### Setting the uniaxial stress of Al2Ga2AsP3 (Amm2) by variation of strain along [010] under uniaxial stress

Calculations (LDA, CP2K 2026.2) are used to find at which strain along [010] under uniaxial stress the uniaxial stress of Al2Ga2AsP3 (Amm2) equals 3.05 GPa, to within 0.30 GPa. Calculations can be carried out at -2.4, -1.2, +1.2 and +2.4 % and at no other settings.

The first run is made at +1.2 %. Result: 1.55 GPa.

Result so far: too low. It is known that more stretching needs more tensile stress. Accordingly, +2.4 % was run next and gave 3.02 GPa.

The value is within the tolerance, and the search was stopped here, after two runs.